Locating the pressure at which AlGaPN (R3m) reaches a set density

Target: a density of 4.3 g/cm³ for AlGaPN (R3m), give or take 0.1 g/cm³. The setting to find is the pressure. Calculations are done with PBEsol+D3(BJ) in SIESTA 5.4.2. The available settings are 0, 2.5, 5 and 10 GPa. There are no runs at any other setting.

The first calculation, at 0 GPa, yields 3.9 g/cm³. The value so far is too low. Since pressure raises the density, the next setting to try is 2.5 GPa, on the side that this points to. It gives 4.0 g/cm³. A straight line through the last two runs reaches the target at about 10.0 GPa. The nearest available setting is 10 GPa, which gives 4.3 g/cm³. Inside the tolerance. The search finishes after three runs.